We wish to determine the biaxial strain in the (111) plane for which Na3ClO (Pm-3m) has a mean nearest-neighbour distance of 2.399 Å, allowing a tolerance of 0.002 Å. Each trial is a calculation with PBEsol, carried out in VASP. Only the settings -2, -1, 0, +1 and +2 % may be used for runs. Intermediate values are not accessible.

The first run, at +1 %, gives 2.434 Å. As the value found so far is too high and stretching a crystal usually moves its atoms apart, the search continues with 0 %. The result at this setting is 2.427 Å. The change was in the right sense but too small. The next run is therefore made further on, at -2 %, and gives 2.399 Å. This agrees with the target within the tolerance, and the search concludes.

For reference, the table below lists every run described above, in the order in which it was made.

| strain (%) | mean nearest-neighbour distance (Å) |
|---|---|
| 1 | 2.434 |
| 0 | 2.427 |
| -2 | 2.399 |